Here we search for the biaxial strain in the (001) plane that brings the mean nearest-neighbour distance of Ga2AsP (P-4m2) to 2.3788 Å within 0.0010 Å, using PBEsol in VASP. Our choice is restricted to -3, -2, -1 and 0 %, because these are the only settings at which a run can be done.

Our first calculation is at 0 %. It gives 2.3876 Å. So far the result is too high. We know that stretching a crystal usually moves its atoms apart, and this tells us which side to move to. The next setting is −2 %, and it gives 2.3695 Å. A linear estimate from the last two runs puts the target near −1.0 %. We run at −1 %, the closest available setting, and get 2.3785 Å. Since this lies within the tolerance, we stop here.